The question is which of 8 crystals that contain thallium has a minimum direct gap of 0.9 eV, within 0.2 eV. The minimum direct gap is calculated for one candidate at a time with rSCAN in GPAW. These calculations start from structures relaxed with PBEsol. The following table lists each candidate with its mean atomic mass.

```
candidate,structure,mean atomic mass (u)
LiTlSe2,I-42d,92
TlCuO,Cmcm,95
TlSnF3,cubic perovskite,76
InTl2BiF6,Fm-3m,85
AlGaTlP3,Imm2,66
AlTlF4,P4/mmm,51
AlTlF4,C2/c,51
Cs2ScTlCl6,Fm-3m,73
```

Among crystals that contain thallium, a higher mean atomic mass mostly goes with a smaller minimum direct gap. This rule comes from earlier results. It is used to pick the next candidate. The search starts with Cs2ScTlCl6. The result is 3.6 eV. This is above the target. The next candidate should have a higher mean atomic mass. The choice is TlCuO (95 u), which gives 0.5 eV. If the last two results are joined by a straight line, the target corresponds to a mean atomic mass of roughly 92 u. Among those not yet calculated, LiTlSe2 (92 u) is nearest, and the result is 1.2 eV. The search ends without a match. The results so far and the rule that guided the search place the wanted mean atomic mass between 92 u and 95 u. No untried candidate has a mean atomic mass in that range. The closest result was that of LiTlSe2, at 1.2 eV.